This section finds, by PBEsol calculations in VASP, the biaxial strain in the (010) plane at which the volume per atom of Ga2In2As3P (Fmm2) comes within 0.1 Å³ of 23.6 Å³. Calculations are available only at -3, -2, -1 and 0 %.

The search begins at 0 % with a result of 24.6 Å³. It is known that stretching a crystal usually gives it more volume. As the value so far is too high, the search continued with -1 %. The result was 24.3 Å³. A straight line through the last two results puts the target near -3.3 %. At -3 %, the nearest setting available, the value is 23.7 Å³. This satisfies the tolerance for the target value 23.6 Å³, and the search ends after three runs.